Searching films that contain indium for a given surface energy

Among 11 films that contain indium, we seek a surface energy of 0.562 J/m², within 0.030 J/m². Each trial is one PET-OMat-S calculation in UPET 0.3.1. Below, mean nearest-neighbour distance for each candidate, taken from earlier calculations.

| candidate | crystal structure | film | mean nearest-neighbour distance (Å) |
|---|---|---|---|
| AlInB2Sb4(010) | Cm | 10.1 Å | 2.406 |
| Mg5In(10-10) | P-62m | 9.6 Å | 3.091 |
| InCuSe2(110) | I-42d | 8.2 Å | 2.438 |
| Al4InAs2P3(11-20) | R3m | 6.0 Å | 2.394 |
| InAu3(100) | Pmmn | 4.8 Å | 2.921 |
| KInS2(11-20) | R-3m | 3.9 Å | 2.691 |
| InNiAuSn(11-20) | P3m1 | 6.2 Å | 2.603 |
| AlInAsP(11-20) | R3m | 6.1 Å | 2.429 |
| ZnAlInO4(11-20) | R3m | 8.2 Å | 1.924 |
| Al2GaInN4(100) | I-4 | 4.6 Å | 1.822 |
| Mg2InCuS4(100) | I-42m | 8.4 Å | 2.404 |

For films that contain indium, earlier results show that those with a larger mean nearest-neighbour distance mostly have a lower surface energy, so the choice follows mean nearest-neighbour distance.

The first candidate is Mg2InCuS4(100), with a surface energy of 1.016 J/m².

This is too high, so a crystal with a larger mean nearest-neighbour distance comes next: KInS2(11-20), with a mean nearest-neighbour distance of 2.691 Å. It gives 0.096 J/m².

A straight line through the last two results puts the target at a mean nearest-neighbour distance of about 2.546 Å. Of the crystals left, InNiAuSn(11-20) comes nearest (2.603 Å), and it gives 0.785 J/m².

Solution. To reach 0.562 J/m², the wanted crystal would need a mean nearest-neighbour distance between 2.603 Å and 2.691 Å, as follows from the results and the search rule. No untried candidate falls in this interval, and the search closes here. The closest value obtained was 0.785 J/m², for InNiAuSn(11-20).